## Selection from crystals that contain chlorine on the basis of formation energy

The task is to find which of 15 crystals that contain chlorine has a formation energy of -1.015 eV/atom, to within 0.060 eV/atom. The formation energy is calculated for one candidate at a time with PET-OMat-S in UPET.

The mean nearest-neighbour distance of each candidate is known from earlier calculations and is listed below.

| candidate | structure | mean nearest-neighbour distance (Å) |
|---|---|---|
| Na5Br2Cl3 | Immm | 2.8732 |
| KCl | CsCl type | 3.3232 |
| Rb2AlTlCl6 | P4/mmm | 2.7693 |
| Cs2LiBiCl6 | Fm-3m | 2.8863 |
| Cu2SnP2Cl2 | Fmm2 | 2.3413 |
| CuAg2Br2Cl | P3m1 | 2.7601 |
| Sr2CuI2Cl4 | I4/mmm | 2.6115 |
| Li4AsCl | R-3m | 2.5211 |
| Ni3Sn2PCl | R3m | 2.3330 |
| LiAuCl2 | P3m1 | 2.3833 |
| Cs4NbBiCl12 | R-3m | 2.7753 |
| Zr2NCl | P-6m2 | 2.4432 |
| Na3VAs2Cl2 | Fmm2 | 2.4686 |
| Li3AgPCl | R3m | 2.3884 |
| Bi3Sb4Cl3 | C2/m | 2.8570 |

In crystals that contain chlorine, earlier calculations show the formation energy tending to be lower when the mean nearest-neighbour distance is larger. Candidates are chosen with this in mind. Cs4NbBiCl12 was calculated first and gives -1.767 eV/atom. Next comes Na3VAs2Cl2, chosen for its smaller mean nearest-neighbour distance of 2.4686 Å because the last result was too low, and it yields -0.773 eV/atom. From the last two results, a linear estimate puts the target at a mean nearest-neighbour distance of roughly 2.5433 Å. Among those left, Li4AsCl is nearest with 2.5211 Å. It yielded -1.002 eV/atom. This crystal meets the requirement, and no further candidates need checking.